Target: a minimum direct gap of 3.66 eV, within 0.08 eV, among 10 crystals of space group Amm2. Each candidate is calculated separately with PBE in VASP 6.6.1.

The candidates and their volume per atom, taken from earlier calculations:

\begin{tabular}{lr}
\hline
candidate & volume per atom (Å³) \\
\hline
Ba2LaTaO6 & 18.4 \\
Zr2HfSiO8 & 11.1 \\
Li2NbVO6 & 13.4 \\
ScTaPb2O6 & 14.2 \\
Sr2NbInO6 & 14.4 \\
NaLaHf2S6 & 24.7 \\
LaTaPb2O6 & 18.6 \\
Sr2ZrPbO6 & 15.3 \\
YTaPb2O6 & 16.2 \\
AlGa3As2P2 & 22.2 \\
\hline
\end{tabular}

In earlier results for crystals of space group Amm2, volume per atom and minimum direct gap mostly move in opposite directions, with a larger volume per atom corresponding to a smaller minimum direct gap. Candidates are chosen accordingly. Run 1: Ba2LaTaO6, minimum direct gap 2.73 eV. The value is below the target. The next candidate, Sr2NbInO6, has a smaller volume per atom (14.4 Å³) and gives 3.13 eV. Too low. Moving to a smaller volume per atom, Zr2HfSiO8 (11.1 Å³) is calculated next and gives 3.60 eV. This meets the target within the tolerance, and the search among the crystals ends here.